Sought is the strain along [001] under uniaxial stress at which Fe9CoPdPt (Pm) has a uniaxial stress of -2.12 GPa, within 0.20 GPa. Calculations with PET-OMat-S in UPET are used. Runs are restricted to -1.6, -0.8, +0.8 and +1.6 %, and no other settings can be used.

A first run is made at +0.8 %, giving 0.74 GPa. It is known that more stretching needs more tensile stress. With the current value too high, -0.8 % was therefore chosen next, and -1.01 GPa was obtained. Linear estimation from the last two runs gives about -1.81 %. The run is made at -1.6 %, the closest available, with the result -2.19 GPa. Since the target is reached within the tolerance, the search is complete.

A complete list of the runs, in chronological order, is given below.

| strain (%) | uniaxial stress (GPa) |
|---|---|
| 0.8 | 0.74 |
| -0.8 | -1.01 |
| -1.6 | -2.19 |